The goal here is to find the biaxial strain in the (0001) plane at which BN (P6_3/mmc) has a minimum direct gap of 3.415 eV, within 0.006 eV. We answer this with LDA (VWN), using FLEUR. The crystal structures were relaxed beforehand with r2SCAN+rVV10, a different method from the one used for these calculations. The set of allowed settings is limited to -0.5, 0, +0.5 and +1 %.

The search begins with a run at -0.5 %, which gives 3.449 eV. The first run was made at an extreme setting, and the result was above the target. This leaves settings on one side only. We therefore try 0 % next and obtain 3.412 eV. With this result close enough to 3.415 eV, the search ends after two runs.